Which biaxial strain in the (001) plane gives AlGa2As2P (Imm2) a mean nearest-neighbour distance of 2.414 Å, to within 0.001 Å? This is determined by calculations with PET-OMat-S in UPET. The choice of setting is restricted to -1, -0.5, 0, +0.5 and +1 %.

Run 1, at 0 %: 2.423 Å. Because stretching a crystal usually moves its atoms apart, a value that is too high calls for a move toward −1 %. That run gives 2.414 Å. That meets the target of 2.414 Å. Search complete.